Which of these 15 crystals of space group I4/mmm that contain oxygen has a formation energy of −1.0185 eV/atom, within 0.1000 eV/atom? We find out by running MACE-MPA-0 in MACE 0.3.16 on one candidate at a time.

Here is the volume per atom for each candidate, taken from earlier calculations.

```json
[
  {"candidate": "Ba4TiRuSn2O12", "volume per atom (Å³)": 13.979},
  {"candidate": "Pb4Sb2O", "volume per atom (Å³)": 28.930},
  {"candidate": "RbCuO", "volume per atom (Å³)": 22.954},
  {"candidate": "Si2Sb2O", "volume per atom (Å³)": 27.348},
  {"candidate": "Pb4As2O", "volume per atom (Å³)": 26.462},
  {"candidate": "Ca4Bi2O", "volume per atom (Å³)": 27.402},
  {"candidate": "Y2MgO4", "volume per atom (Å³)": 12.293},
  {"candidate": "Sr4HfTiNb2O12", "volume per atom (Å³)": 13.419},
  {"candidate": "Pb4Bi2O", "volume per atom (Å³)": 29.993},
  {"candidate": "Au2SeO2", "volume per atom (Å³)": 13.893},
  {"candidate": "Sb2SeO2", "volume per atom (Å³)": 17.488},
  {"candidate": "Sc2TeO2", "volume per atom (Å³)": 16.325},
  {"candidate": "Mg3Zr2O7", "volume per atom (Å³)": 13.646},
  {"candidate": "Cd4Sb2O", "volume per atom (Å³)": 22.952},
  {"candidate": "Sr8Sb4H2O", "volume per atom (Å³)": 29.048}
]
```

Earlier results for crystals of space group I4/mmm that contain oxygen show that those with a larger volume per atom mostly have a higher formation energy. We use that to pick which candidate to try.

First up is Y2MgO4. It comes out at −3.2156 eV/atom. That lands too low. We choose RbCuO, which has a larger volume per atom of 22.954 Å³, and get −1.0494 eV/atom. This crystal fits −1.0185 eV/atom, and the search ends here after two runs.